Search over pressure for the target lattice parameter a of Li2AgP (P6_3/mmc)

This search looks for the pressure at which the lattice parameter a of Li2AgP (P6_3/mmc) comes to 4.270 Å, within 0.004 Å, using r2SCAN in GPAW 26.7.0. We can run calculations only at 0, 1.5, 3 and 4.5 GPa.

A first run at 0 GPa returns 4.351 Å. Because pressure usually shortens the lattice parameters, a result that is too high points to 3 GPa as the next setting. That run gives 4.294 Å. From a linear estimate on the last two points, the target lies at about 4.3 GPa. The run at the nearest setting, 4.5 GPa, gives 4.269 Å. That is within the tolerance, which ends the search after three runs.